Which of 14 crystals that contain indium has a band gap of 0.612 eV, within 0.070 eV? I calculate the band gap candidate by candidate with PBE in SIESTA. I took the crystal structures from a previous relaxation with PBEsol. The candidates and their known mean atomic masses:

| candidate | structure | mean atomic mass (u) |
|---|---|---|
| Ba3In2O6 | I4/mmm | 67 |
| AlIn4BP6 | P3m1 | 57 |
| Al3In3Sb2As3P | P31m | 77 |
| Nb6InPb | Pm-3 | 110 |
| AlIn3N4 | P3m1 | 53 |
| InCuAgPd3 | P3m1 | 101 |
| GaInSbN | R3m | 80 |
| ScInN2 | Pmmn | 47 |
| AlGaIn2S6 | P-6m2 | 52 |
| Al2InN3 | Cm | 35 |
| Ga3In2As3P2 | Cm | 73 |
| Al3In2As3P2 | R3m | 60 |
| Sc3GaInN5 | Cm | 39 |
| Sc2InN3 | Immm | 41 |

For crystals that contain indium, earlier results show the mean atomic mass and the band gap mostly moving in opposite directions: a higher mean atomic mass, a smaller band gap. I choose the candidates with this in mind.

The first candidate is Ba3In2O6, which gives 1.076 eV. The last value is too high. I continue with Al3In3Sb2As3P, whose mean atomic mass of 77 u is higher, and get 0.577 eV. With this crystal the target is met, and I end the search after two runs.